I was looking for one among 8 crystals that contain nitrogen with a density of 3.47 g/cm³, to within 0.40 g/cm³. Each candidate was calculated in turn in CP2K using rev-vdW-DF2. Here is the mean atomic mass for each candidate, which was known beforehand.

```
candidate  structure  mean atomic mass (u)
ZrHf4C4N        Imm2                 86.72
GaAl3N4           Pm                 25.84
HfWCN           P3m1                 97.09
Os2N3F3           C2                 59.93
AlN         wurtzite                 20.49
Ti3VW2N6        Amm2                 53.86
SrZrN2          R-3m                 51.71
HfWN2           C2/m                 97.59
```

Earlier results for crystals that contain nitrogen showed that those with a higher mean atomic mass mostly had a higher density, so I used that to guide the choice. The search began with Os2N3F3, for which I got 8.18 g/cm³. Too high, so I moved to a lower mean atomic mass and tried GaAl3N4, whose mean atomic mass is 25.84 u. The result was 3.94 g/cm³. Joining the last two results with a straight line gave about 22.06 u for the mean atomic mass needed. I picked AlN (20.49 u), the nearest one left, and got 3.21 g/cm³. The result was within the tolerance, so the search among the crystals ended here after three runs.